The search covers 16 crystals with the spinel structure that contain sulfur. The goal is a formation energy of -0.46 eV/atom, within 0.05 eV/atom. Each candidate is calculated in turn with PBE in VASP. The table below gives the mean nearest-neighbour distance of each candidate, taken from earlier calculations.

```json
[
  {"candidate": "ZnAl2S4", "mean nearest-neighbour distance (Å)": 2.374},
  {"candidate": "Sc2CdS4", "mean nearest-neighbour distance (Å)": 2.560},
  {"candidate": "CuIr2S4", "mean nearest-neighbour distance (Å)": 2.347},
  {"candidate": "La2CdS4", "mean nearest-neighbour distance (Å)": 2.714},
  {"candidate": "CaCr2S4", "mean nearest-neighbour distance (Å)": 2.477},
  {"candidate": "In2HgS4", "mean nearest-neighbour distance (Å)": 2.611},
  {"candidate": "LiMn2S4", "mean nearest-neighbour distance (Å)": 2.342},
  {"candidate": "CaLu2S4", "mean nearest-neighbour distance (Å)": 2.696},
  {"candidate": "MgIn2S4", "mean nearest-neighbour distance (Å)": 2.535},
  {"candidate": "Ni2CuS4", "mean nearest-neighbour distance (Å)": 2.280},
  {"candidate": "NiRh2S4", "mean nearest-neighbour distance (Å)": 2.249},
  {"candidate": "Lu2ZnS4", "mean nearest-neighbour distance (Å)": 2.483},
  {"candidate": "Mn2ZnS4", "mean nearest-neighbour distance (Å)": 2.329},
  {"candidate": "MgAl2S4", "mean nearest-neighbour distance (Å)": 2.433},
  {"candidate": "Lu2CdS4", "mean nearest-neighbour distance (Å)": 2.606},
  {"candidate": "Lu2HgS4", "mean nearest-neighbour distance (Å)": 2.622}
]
```

Earlier results for crystals with the spinel structure that contain sulfur show that a larger mean nearest-neighbour distance mostly goes with a lower formation energy. This guides the choice among the candidates.

The first candidate is Lu2HgS4. Its formation energy comes out at -1.52 eV/atom. The result lies below the target. Next is LiMn2S4, with a smaller mean nearest-neighbour distance of 2.342 Å. It gives -0.75 eV/atom. That is too low. The next candidate has a smaller mean nearest-neighbour distance. It is NiRh2S4, at 2.249 Å, and it gives -0.47 eV/atom. Its value meets the target of -0.46 eV/atom. This is the crystal that was looked for.